## Strain along [100] under uniaxial stress and the density of ZrTi2N3 (I4/mmm)

This section asks one question. What strain along [100] under uniaxial stress gives ZrTi2N3 (I4/mmm) a density of 6.25 g/cm³, within 0.01 g/cm³? Runs with PBEsol in VASP 6.6.1 settle it. We can compute results at -4.5, -3, -1.5 and 0 %, and at no other setting.

A first run at 0 % gives 6.16 g/cm³. The current result is too low. Because stretching a crystal usually lowers its density, the search turned to −1.5 %, which gave 6.21 g/cm³. A straight line through the last two runs reaches the target at about −2.7 %. The nearest available setting is −3 %. It gives 6.26 g/cm³. The value falls within the tolerance. The search took three runs in all.